### Tuning the effective electron mass of ZrHfO4 (Pc) by biaxial strain in the (001) plane

Runs with r2SCAN in VASP are used to pin down the biaxial strain in the (001) plane at which the effective electron mass of ZrHfO4 (Pc) equals 2.247 mₑ, to within 0.030 mₑ. The set-up allows -1.6, -0.8, 0, +0.8 and +1.6 % only, so any answer has to come from one of these.

First run at −0.8 %: 1.809 mₑ.

That is too low, and one run does not show which way to go, so a second run is made at 0 %. It gives 1.948 mₑ.

By a linear estimate the target sits at about +1.72 %, so the next run is at the nearest available setting, +1.6 %. Result: 2.258 mₑ.

That is within the tolerance of the target, so the search stops here after three runs.